A search among crystals that contain palladium for a specified mean nearest-neighbour distance

Among 16 crystals that contain palladium, a crystal with a mean nearest-neighbour distance of 2.7744 Å, within 0.0200 Å, is sought. The candidates are calculated individually with PET-OMat-S in UPET. The candidates and their mean atomic mass, which is already known, are given below.

| candidate | mean atomic mass (u) |
|---|---|
| Ni2Pd3PtSi3 (Amm2) | 79.55 |
| CoPd2Si6 (P-3m1) | 48.92 |
| InAuPdPt (Pmm2) | 153.32 |
| NiAgPdSn (Amm2) | 97.92 |
| Ni2Pd2SiGe3 (Pm) | 72.03 |
| HfPd3 (R-3m) | 124.44 |
| NiPdSn2 (P-3m1) | 100.63 |
| Zr4NiPd3Sn4 (P-43m) | 101.47 |
| TiPdSi4 (R-3m) | 44.44 |
| Ba4Pd8Sb4PN3 (I4mm) | 98.04 |
| CePdBi (half-Heusler) | 151.84 |
| AgAuPd2 (Heusler) | 129.42 |
| Ni4Pd3SiGe4 (I4mm) | 72.72 |
| FePd6Sb (P4/mmm) | 102.02 |
| PdPtTe4 (P-3m1) | 135.32 |
| EuPd2Sn2 (P4/nmm) | 120.44 |

Previous calculations on crystals that contain palladium show that a larger mean nearest-neighbour distance is mostly found together with a higher mean atomic mass. The next candidate is chosen with this in mind. The first candidate is CoPd2Si6, with a mean nearest-neighbour distance of 2.4023 Å. Since the value falls short of the target, the next candidate has a higher mean atomic mass. This is EuPd2Sn2 (120.44 u), which yields 2.8304 Å. Drawing a straight line through the last two points gives a mean atomic mass of approximately 111.08 u. Among the candidates not yet calculated, FePd6Sb (102.02 u) is nearest, and it gives 2.7633 Å. With this result inside the tolerance, the crystal is identified and the search stops.